Task: search 8 crystals of two elements for a Young's modulus of 203.02 GPa within 6.00 GPa, running LDA in GPAW for one candidate at a time. Start from volume per atom, known for each candidate from earlier calculations.

```
candidate             volume per atom (Å³)
LaPd3 (Cu3Au type)                  17.457
CdTe (zinc blende)                  32.552
YPd3 (Cu3Au type)                   16.180
ScPd3 (Cu3Au type)                  14.852
Na2Se (antifluorite)                24.510
SrB6 (Pm-3m)                        10.114
ZnTe (wurtzite)                     26.636
Cu2Se (antifluorite)                15.146
```

Use the trend found earlier for crystals of two elements: a larger volume per atom mostly means a lower Young's modulus.

We start with Na2Se: 41.88 GPa.

Since the value is too low, SrB6 follows, its volume per atom being smaller at 10.114 Å³. It yields 283.68 GPa.

By a straight line through the last two points, the target needs a volume per atom near 14.916 Å³. ScPd3, with 14.852 Å³, is closest among the rest and yields 203.05 GPa.

This crystal meets the tolerance and ends the search.